The question is which of 11 crystals of two elements has an elastic constant C12 of 102.0 GPa, within 3.0 GPa. The elastic constant C12 is calculated for one candidate at a time with PET-OMAD-S in UPET.

For each candidate, the volume per atom is known from previous calculations and is shown below.

```
candidate    structure  volume per atom (Å³)
LaAu         CsCl type                  25.9
Ta3Ga2          P4/mbm                  16.2
InNi            P6/mmm                  16.8
Sc2Ge         P6_3/mmc                  18.8
Si7Sn             P3m1                  21.6
ScCu2           I4/mmm                  14.5
KSb2       cubic Laves                  30.8
B2Te5             I4/m                  25.4
LaCu5           P6/mmm                  15.3
Li3Mg            Fm-3m                  19.9
Si3C             P-3m1                  14.5
```

In earlier results for crystals of two elements, those with a larger volume per atom have mostly had a lower elastic constant C12, and this guides the choice here.

The first candidate is LaCu5, and its elastic constant C12 comes out at 76.6 GPa. That is too low, so the next candidate should have a volume per atom that is smaller: ScCu2, with 14.5 Å³. It gives 102.4 GPa. That matches the target of 102.0 GPa, and the search ends after two runs.